### Tuning the volume per atom of Zn2TeSe (P3m1) by pressure

The pressure is sought at which the volume per atom of Zn2TeSe (P3m1) comes to 24.183 Å³, to within 0.100 Å³. Runs use Stillinger-Weber with LAMMPS 22 Jul 2025. The entries for this crystal cover 0, 2, 4, 6 and 8 GPa and no other settings.

A first calculation at 0 GPa yields 25.639 Å³. The last result is too high. As pressure lowers the volume per atom, the next candidate is 4 GPa, whose run gives 24.491 Å³. The last two results, joined by a straight line, point to about 5.1 GPa. At 6 GPa, the nearest setting, the result is 24.012 Å³. The target of 24.183 Å³ lies between the results for 4 GPa and 6 GPa, which are neighbouring settings, but neither result is within the tolerance. The closest is 6 GPa, with 24.012 Å³. A straight line between the two results reaches the target at about 5.3 GPa.